Using PBE+D3(BJ) in GPAW 26.7.0, we searched for the biaxial strain in the (0001) plane at which the band gap of NaS (P6_3/mmc) equalled 1.35 eV within 0.01 eV. The available settings were 0, +1, +2 and +3 %, and no calculations were made between or beyond them.

At 0 %, the first calculation gave 1.26 eV. With the first run at the end of the available range and its result too low, every remaining candidate lay on one side. We took +1 % next and obtained 1.31 eV.

Drawing a straight line through the last two results, we estimated the target at about +1.8 %. We ran at +2 %, the nearest available setting, and obtained 1.35 eV. This fell within the tolerance, so the search was complete after three runs.

Each of the runs above appears in the table below, listed in the order of calculation.

```
strain (%)  band gap (eV)
0                    1.26
1                    1.31
2                    1.35
```